We want to find the pressure at which Cu2PbPN (P4/mmm) has a lattice parameter c of 5.2300 Å, within 0.0100 Å. The runs are done with PET-OMat-S in UPET 0.3.1. Keep in mind that calculations are available only at 0, 2, 4 and 6 GPa, so the answer has to be one of these settings.

The first run, at 0 GPa, gives 5.4952 Å. So far the result is too high. Recall that pressure usually shortens the lattice parameters. Following that, we try 2 GPa next and obtain 5.3762 Å. From the last two runs, a linear estimate gives roughly 4.5 GPa. The closest available choice is 4 GPa, where we find 5.3022 Å. Drawing a straight line through the last two results, we expect the target at about 6.0 GPa. The nearest setting we can use is 6 GPa, and it gives 5.2264 Å. The target is met within the tolerance, and the search is complete.

The table below lists all runs described above, in the order in which they were made.

| pressure (GPa) | c (Å) |
|---|---|
| 0 | 5.4952 |
| 2 | 5.3762 |
| 4 | 5.3022 |
| 6 | 5.2264 |